Which of 10 crystals that contain hafnium has a phonon-limited electron mobility at 300 K of 213.98 cm²/(V s), within 20.00 cm²/(V s)? The phonon-limited electron mobility at 300 K is calculated for one candidate at a time. The calculations use r2SCAN in VASP. The mobility also draws on other calculations: HSE06 bands from VASP, and GGA electron–phonon couplings from Quantum ESPRESSO. Each candidate's effective electron mass comes from an earlier calculation. The table gathers these values.

| candidate | electron mass (mₑ) |
|---|---|
| HfSnS4 (I-4) | 0.6 |
| HfInAu (half-Heusler) | 0.4 |
| HfGeO4 (Cmmm) | 0.4 |
| HfAlAu (half-Heusler) | 0.4 |
| HfSnO4 (Cmmm) | 0.4 |
| HfRuTe (half-Heusler) | 0.2 |
| HfGeO3 (R3m) | 0.6 |
| HfPdGe (half-Heusler) | 0.7 |
| HfPdSn (half-Heusler) | 0.5 |
| HfIrSb (half-Heusler) | 0.2 |

Among crystals that contain hafnium, a larger effective electron mass mostly goes with a lower phonon-limited electron mobility at 300 K. Earlier results show this. We use it to pick the next candidate. The first candidate is HfIrSb. Its phonon-limited electron mobility at 300 K comes out at 428.57 cm²/(V s). That is too high. So the next crystal should have a larger effective electron mass. The choice is HfInAu, with an effective electron mass of 0.4 mₑ. It gives 428.45 cm²/(V s). Too high. The next candidate needs a larger effective electron mass. That is HfSnS4, at 0.6 mₑ. Its result is 45.43 cm²/(V s). Use a straight line through the two latest results. It suggests an effective electron mass of about 0.5 mₑ. The nearest candidate left is HfPdSn, at 0.5 mₑ. It gives 224.15 cm²/(V s). This is the crystal we were looking for.